# Tuning the lattice parameter c of Rb2Pd3Te4 (Fddd) by share of Rb replaced by K

Using PBE in VASP 6.6.1, we looked for the share of Rb replaced by K at which the lattice parameter c of Rb2Pd3Te4 (Fddd) comes to 27.894 Å, allowing a deviation of 0.050 Å. The available runs are restricted to 0, 25, 50, 75 and 100 %, and intermediate settings were not computed.

The search began at 75 %, where the value is 28.161 Å. Since the value is too high and one run cannot tell which way to go, we checked 50 % as well and found 28.419 Å. That step went the wrong way, so we moved to 100 %, on the other side, which gives 27.906 Å. This is within the tolerance, which ends the search after three runs.

For reference, the runs just described are summarised below in the order in which they were performed.

```
share replaced (%)	c (Å)
75	28.161
50	28.419
100	27.906
```